The target is a minimum direct gap of 1.104 eV, within 0.080 eV. The candidates are 11 films that contain silicon. Each run uses PBE in GPAW on one candidate. The table shows the mean nearest-neighbour distance for each candidate. These values were obtained in earlier calculations.

| candidate | crystal structure | film | mean nearest-neighbour distance (Å) |
|---|---|---|---|
| TiSiO4(100) | Pmn2_1 | 8.5 Å | 1.7454 |
| CaMgAl4Si4(11-20) | – | 8 Å, Mg at the surface | 2.5690 |
| Si2SnO6(001) | C2/c | 10.2 Å | 1.7021 |
| SiGePbC(11-20) | R3m | 3.9 Å | 2.0533 |
| SnSiO4(110) | I4_1/amd | 7.0 Å | 1.7475 |
| SiC(11-20) | P-6m2 | 10.8 Å | 1.7147 |
| Si2SO3(0001) | – | 7 Å, S at the surface | 1.6873 |
| MgSiN2(100) | Pna2_1 | 13.3 Å | 1.8040 |
| ZnSiAsP(11-20) | R3m | 7.8 Å | 2.3213 |
| Si3C(11-20) | R3m | 3.4 Å | 1.9191 |
| Ti2SiTe6(010) | C2/m | 7.3 Å | 2.5818 |

The choice of candidates is guided by earlier results. For films that contain silicon, those with a larger mean nearest-neighbour distance mostly have a smaller minimum direct gap.

Ti2SiTe6(010) is calculated first. It gives 0.447 eV. The target is higher than this. A smaller mean nearest-neighbour distance is needed. ZnSiAsP(11-20), with 2.3213 Å, yields 0.254 eV. ZnSiAsP(11-20) does not follow the rule of thumb. Its result lies further from the target. Clearly the mean nearest-neighbour distance is not the whole story, and the search continues. Since the result was too low, the next candidate needed a smaller mean nearest-neighbour distance. I chose Si3C(11-20), with 1.9191 Å, and got 1.064 eV. The target of 1.104 eV is reached within the tolerance. This crystal is the answer, found after three runs.